# On the choice of biaxial strain in the (0001) plane that gives Al2SeS (P3m1) a desired volume per atom

We ask what biaxial strain in the (0001) plane brings the volume per atom of Al2SeS (P3m1) to 22.0 Å³, allowing a deviation of 0.1 Å³. The answer is sought through calculations with LDA in GPAW 26.7.0. Only the settings -0.8, 0, +0.8 and +1.6 % are open to calculation, which means that the value in question has to be located within this fixed set.

Starting at 0 %, one obtains 22.3 Å³. It is known that stretching a crystal usually gives it more volume. With the current value too high, this fixes the side on which the search must continue, and the run with −0.8 % returned 22.0 Å³. The value is within the tolerance, so the search stops at this point.